Searching crystals that contain copper for a wanted minimum direct gap

Using PBE in CP2K, I compute the minimum direct gap of one candidate after another among 8 crystals that contain copper until one is at 0.4 eV to within 0.1 eV. The structures are not relaxed at this level. I took them from a PBEsol relaxation done beforehand.

Known beforehand for all candidates: the mean atomic mass, as follows.

| candidate | structure | mean atomic mass (u) |
|---|---|---|
| GaCuO2 | P6_3/mmc | 41 |
| Ta3CuO8 | Pmmn | 61 |
| CuP2 | P2_1/c | 42 |
| CuAuRe2O8 | I-4 | 63 |
| Li2Cu2NCl | Immm | 32 |
| ScGa2Cu3O6 | C2/m | 39 |
| InCu7O4 | C2/m | 52 |
| KCuO | I4/mmm | 40 |

Earlier results for crystals that contain copper show that those with a higher mean atomic mass mostly have a smaller minimum direct gap. I use this to choose the next candidate. Starting with Li2Cu2NCl, I get a minimum direct gap of 1.8 eV. Too high. I moved to Ta3CuO8, whose mean atomic mass is higher (61 u), and got 0.4 eV. Good enough: this crystal meets the target, and it took two runs.